**Setting the density of Sn (diamond) by varying the share of Sn replaced by Si**

We search for the share of Sn replaced by Si at which the density of Sn (diamond) equals 4.38 g/cm³ within 0.10 g/cm³, using GFN1-xTB in tblite 0.8.0. Runs can only be done at 0, 37.5, 50 and 87.5 %. Nothing in between is available.

At 0 %, the first calculation yields 5.73 g/cm³. With the first run at an extreme setting giving too high a value, there was only one way to go, and 37.5 % was run next, giving 4.86 g/cm³. A straight line through the two latest runs crosses the target at about 58 %. The run at 50 %, nearest to this, gives 4.44 g/cm³. The target of 4.38 g/cm³ is met within the tolerance, and the search finishes after three runs.